Using LAMMPS 22 Jul 2025 with Stillinger-Weber, the density is calculated for one of 9 crystals of space group P6_3mc after another, until one comes within 0.100 g/cm³ of 5.451 g/cm³. The mean atomic mass of each candidate is already known and listed below.

```
candidate  mean atomic mass (u)
Hg3TeSe2                 147.89
Zn2HgS3                   71.25
ZnHgSe2                  105.98
CdHgS2                    94.28
ZnHg3S4                   99.42
HgZnTe2                  130.29
Hg2TeS                   140.21
Zn3Se2S                   64.36
Cd3TeSe2                 103.80
```

Earlier results for crystals of space group P6_3mc show that those with a higher mean atomic mass mostly have a higher density, which helps guide the choice.

The first crystal calculated is Hg3TeSe2. Its density is 8.208 g/cm³. That is too high, so the next candidate has a lower mean atomic mass: Zn3Se2S, with 64.36 u. It gives 4.890 g/cm³. From a straight line through the last two points, the target corresponds to a mean atomic mass of roughly 78.48 u. Among the remaining crystals, Zn2HgS3 with 71.25 u comes closest. It gives 5.512 g/cm³. That is close enough to 5.451 g/cm³, which makes this the crystal the search was after.